The question is which of 13 sheets that contain tellurium has an electron affinity of 3.964 eV, within 0.040 eV. The electron affinity is calculated with HSE06@PBE in GPAW 26.7.0, one candidate at a time. The crystal structures had been relaxed with r2SCAN+rVV10 before these calculations.

For each candidate, the band gap is known from previous calculations:

| candidate | form | band gap (eV) |
|---|---|---|
| MoTe4Br | single layer | 1.557 |
| W2Te3S | single layer | 1.498 |
| GeSnBi4Te8 | 2 layers | 0.951 |
| PbPTe3 | 2 layers | 1.456 |
| MoTe2 | turned 180°, Te over Te | 1.513 |
| WTe2 | 4 layers | 1.267 |
| Sn2TeSe | single layer | 1.273 |
| GeSnSb4Te8 | single layer | 0.837 |
| BiSb5Te6Se3 | 2 layers | 0.751 |
| SnBiSbTe4 | 2 layers | 0.721 |
| WMoTe3Se | 2 layers | 1.427 |
| Ge2TeSe | 2 layers | 1.192 |
| GeBiSbTe4 | 2 layers | 0.851 |

In earlier results for sheets that contain tellurium, the electron affinity was mostly smaller where the band gap was larger. I took this as the guide for the search.

First candidate: Ge2TeSe, giving 3.276 eV.

Since the value is too low, the next choice is SnBiSbTe4, whose band gap is smaller at 0.721 eV. The result is 4.192 eV.

The linear estimate from the last two results is a band gap of about 0.838 eV. The closest remaining candidate is GeSnSb4Te8, at 0.837 eV, giving 3.983 eV.

This is the crystal in question. The search is finished after three runs.